### Matching a required volume per atom among crystals of space group P31m

Of 12 crystals of space group P31m, one is sought whose volume per atom comes to 25.84 Å³, within 0.80 Å³. Each candidate is calculated in turn with PBE in Quantum ESPRESSO 7.5.

For each candidate, the mean atomic mass is already available:

```
candidate     mean atomic mass (u)
AlIn5N6                       57.1
AlGa2In3As6                   80.0
Sc5AlN6                       28.0
Si5SnC6                       27.6
Mg2ZnSi3N6                    23.5
AlGa2In3Sb6                  103.5
Cd6Te2SeS3                    92.1
GaIn5P6                       69.1
Cd2BiPTe6                    123.0
TaNbN2                        75.5
Al2Ga3InP3N3                  42.7
AlGa2In3P6                    58.1
```

Earlier results for crystals of space group P31m show that those with a higher mean atomic mass mostly have a larger volume per atom. This guides the choice among the candidates.

The calculation for Cd6Te2SeS3 comes first and yields 29.97 Å³. Since the value lies above the target, TaNbN2 is chosen next for its lower mean atomic mass of 75.5 u. It yields 11.54 Å³. The last two results, joined by a straight line, call for a mean atomic mass near 88.4 u. Among those left, AlGa2In3As6 (80.0 u) is closest. It gives 26.59 Å³. The result lies within the tolerance, so this crystal is the one sought. The search took three runs.